Among 11 crystals of space group Pmm2 that contain platinum, one is sought whose density of states near the Fermi level is 0.90 states/eV per atom, within 0.03 states/eV per atom. Each candidate is calculated in turn, using PBEsol in GPAW 26.7.0. Below, the volume per atom of each candidate is given. All values stem from earlier calculations.

| candidate | volume per atom (Å³) |
|---|---|
| Zn3Pt3Sb2 | 16.887 |
| Zn3Pt3Sn2 | 16.841 |
| Zn3Ga2Pt3 | 14.515 |
| FeCo2Pt | 12.032 |
| PtIrW2 | 14.858 |
| Pt2Ir2WMo3 | 14.710 |
| Ni2PdPt | 12.776 |
| Ga2Hg3Pt3 | 18.089 |
| MnFePdPt | 13.814 |
| In2Cd3Pt3 | 17.809 |
| FeNi2Pt | 12.042 |

Earlier work on crystals of space group Pmm2 that contain platinum gives a rule. A larger volume per atom mostly means a lower density of states near the Fermi level. The search follows this rule.

First, Zn3Ga2Pt3 is calculated. The result is 0.33 states/eV per atom. This is too low. So the next candidate should have a smaller volume per atom. It is FeNi2Pt, with a volume per atom of 12.042 Å³. It gives 0.96 states/eV per atom. Since this is too high, Ni2PdPt is chosen next. Its volume per atom, 12.776 Å³, is larger. It gives 1.71 states/eV per atom. This is further from the target than before, although the rule of thumb said otherwise. The case of Ni2PdPt shows that the volume per atom is not all that counts. The search goes on. Because the result is too high, MnFePdPt is calculated next, as its volume per atom of 13.814 Å³ is larger. It gives 0.87 states/eV per atom. This crystal is the one sought. The search took four runs.